**CdTe (wurtzite): finding the biaxial strain in the (0001) plane that gives the wanted mean nearest-neighbour distance**

For CdTe (wurtzite), which biaxial strain in the (0001) plane gives a mean nearest-neighbour distance of 2.8376 Å? A result within 0.0020 Å counts. We find out with SevenNet-0 in SevenNet. Pick from -3, -2, -1 and 0 %. Those are the only settings we can run.

Our first setting is 0 %. It gives 2.8700 Å. With the value too high, we look to what we know: stretching a crystal usually moves its atoms apart. This points to −1 %, which gives 2.8580 Å.

Using a straight line through the last two runs, we expect the target near −2.7 %. The closest setting is −3 %, and it gives 2.8384 Å. This is close enough to the target of 2.8376 Å, and we stop after three runs.